We have 10 films that contain iron to choose from. We want one with a net spin moment per atom of 2.27 μB, give or take 0.07 μB. Each candidate is calculated in turn with PBE in VASP.

Here is the density of states near the Fermi level of each candidate, as found in earlier calculations.

```
candidate         crystal structure                    film  DOS within 0.2 eV of the Fermi level (states/eV per atom)
FeSb2(001)                     Pnnm                   6.6 Å                                                      0.815
Fe3Co2Pd(100)                  Cmmm                   8.0 Å                                                      0.916
YFe2B2(100)                  I4/mmm                   3.6 Å                                                      0.725
FeCo(11-20)                    R-3m                   3.8 Å                                                      1.087
Fe2NiPt(110)                   Pmmm                   8.6 Å                                                      0.893
La2ScFeO6(11-20)              P-6m2                   5.7 Å                                                      0.214
FeNi(001)                      Cccm                   8.7 Å                                                      1.012
Fe3CoNi2(110)                  Pmmm                   6.2 Å                                                      1.065
Al2Fe5B3(001)                     –  7 Å, Al at the surface                                                      0.646
Fe5Ni(100)                     Cmmm                   8.1 Å                                                      0.906
```

Earlier results for films that contain iron link the two properties: a higher density of states near the Fermi level mostly comes with a larger net spin moment per atom. This holds for films that contain iron, and we use it to guide the choice.

1. First candidate: YFe2B2(100). Its net spin moment per atom is 0.74 μB.
2. The result is too low. We move to a higher density of states near the Fermi level and take FeCo(11-20) (1.087 states/eV per atom). It gives 2.28 μB.

It meets the target within the tolerance. We have found our crystal.